**The strain along [0001] under uniaxial stress at which BeO (wurtzite) reaches a target transverse strain**

This section searches for the strain along [0001] under uniaxial stress that brings the transverse strain of BeO (wurtzite) to 0.13 %, within 0.03 %. All runs use PBEsol in VASP. Our runs are limited to the settings -1.6, -0.8, +0.8 and +1.6 %.

The search starts at +0.8 %, where the result is -0.12 %. The current value is too low, and a crystal that is stretched in one direction usually shrinks across it. The next setting is therefore -1.6 %. It returns 0.27 %.

A linear estimate from the last two points puts the target at about -0.74 %. The closest setting available is -0.8 %, and it yields 0.13 %. The result falls within the tolerance, so no further run is needed.

The following table summarises each run of this search in the order it takes place.

| strain (%) | transverse strain (%) |
|---|---|
| 0.8 | -0.12 |
| -1.6 | 0.27 |
| -0.8 | 0.13 |